# Selection among crystals of two elements by bulk modulus

The search covers 8 crystals of two elements. Its aim is a bulk modulus of 182.1 GPa, within 7.0 GPa. Each step is one calculation with PBE in the unnamed code. The table below lists one value per candidate. That value is the volume per atom, taken from earlier calculations.

| candidate | structure | volume per atom (Å³) |
|---|---|---|
| InSb | rock salt | 29.05 |
| LiBi | P4/mmm | 23.99 |
| LaAs | NiAs type | 30.68 |
| TaSi2 | P6_422 | 14.66 |
| Mg5Al3 | Amm2 | 20.14 |
| Al2Pt | I4/mcm | 16.44 |
| MoO2 | P4_2/mnm | 11.61 |
| Co5Rh | Pmm2 | 11.57 |

For crystals of two elements, the volume per atom and the bulk modulus tend to move in opposite directions. A larger volume per atom usually means a lower bulk modulus. The search uses this pattern.

1. The first candidate is MoO2. Its bulk modulus comes out as 232.8 GPa.
2. This is above the target. The next candidate should have a larger volume per atom. The choice is Al2Pt (16.44 Å³), which gives 133.2 GPa.
3. The last two results, joined by a straight line, suggest a volume per atom of about 14.07 Å³. Among those left, TaSi2 (14.66 Å³) is closest, and it gives 184.7 GPa.

The crystal matches the target within the tolerance. No further candidates are needed.